We want to find, among 16 films that contain aluminium, a crystal whose electron affinity is 4.05 eV, allowing 0.06 eV. The electron affinity is calculated for one candidate after another with LDA in VASP 6.6.1. Earlier calculations give the band gap of each candidate, as listed below.

| candidate | crystal structure | film | band gap (eV) |
|---|---|---|---|
| AlIn3As4(010) | Cm | 6.3 Å | 0.3 |
| Al3GaAsP3(11-20) | R3m | 7.8 Å | 1.2 |
| AlAs(10-10) | wurtzite | 6.9 Å | 1.5 |
| Al2GaInO6(10-10) | P-3m1 | 8.2 Å | 1.7 |
| GaAl3As4(010) | Cm | 6.0 Å | 0.9 |
| Al3AsP2(100) | Imm2 | 7.8 Å | 1.2 |
| AlIn2Sb2As(010) | Imm2 | 19.8 Å | 0.4 |
| AlInS3(10-10) | P6_3/mmc | 6.8 Å | 1.0 |
| Al2O3(0001) | R-3c | 10.8 Å | 4.8 |
| AlGaPN(11-20) | P3m1 | 8.6 Å | 1.2 |
| AlGa2In2As5(010) | Cm | 4.1 Å | 1.5 |
| AlInSbP(11-20) | R3m | 4.2 Å | 1.6 |
| Li3AlGa2O6(100) | C2/m | 8.6 Å | 2.1 |
| Al3As2P(100) | I-4m2 | 9.9 Å | 0.7 |
| Al2Ga2As3P(11-20) | R3m | 7.9 Å | 1.0 |
| AlInAsP(11-20) | R3m | 4.0 Å | 1.8 |

We are guided by earlier results for films that contain aluminium, in which those with a larger band gap mostly show a smaller electron affinity.

The first candidate is AlIn3As4(010), and its electron affinity comes out as 4.93 eV. Since the value is too high, we pick a candidate with a larger band gap. That is AlAs(10-10), at 1.5 eV, which yields 4.07 eV. So this is the crystal in question, and no further candidates need to be checked.